Screening crystals that contain molybdenum for a wanted value of transverse speed of sound

The task is to pick from 12 crystals that contain molybdenum one whose transverse speed of sound is 3.040 km/s, to within 0.070 km/s. I run MACE-MPA-0 calculations in MACE for one candidate after another. The mean atomic mass of each candidate is already known and listed below.

| candidate | structure | mean atomic mass (u) |
|---|---|---|
| CrMoCN | Cm | 43.5 |
| Co2AgMo | P4/mmm | 80.4 |
| NbMo7 | Im-3m | 95.6 |
| ReMo4 | C2/m | 114.0 |
| W3MoSi8 | Cmmm | 72.7 |
| TaW2Mo3C6 | P3m1 | 75.7 |
| MoAsP | Cmc2_1 | 67.3 |
| Ti3Al2Mo3C4 | P3m1 | 44.5 |
| Ti3Al8Mo | Amm2 | 38.0 |
| Zr3Ta3Mo2Si4 | Amm2 | 93.4 |
| TaNbMo2As8 | Pm | 88.8 |
| Ti3Al2MoN2 | P3m1 | 40.2 |

Earlier results for crystals that contain molybdenum show that those with a higher mean atomic mass mostly have a lower transverse speed of sound. I use this to choose the next candidate.

First I calculate Ti3Al2Mo3C4: 4.485 km/s. The value is too high, so the next candidate is NbMo7, with a higher mean atomic mass of 95.6 u. It yields 3.292 km/s. I draw a straight line through the last two results. It meets the target at a mean atomic mass near 106.4 u, so I take ReMo4, with 114.0 u, and get 3.038 km/s. This crystal is the answer, and I need no further candidates.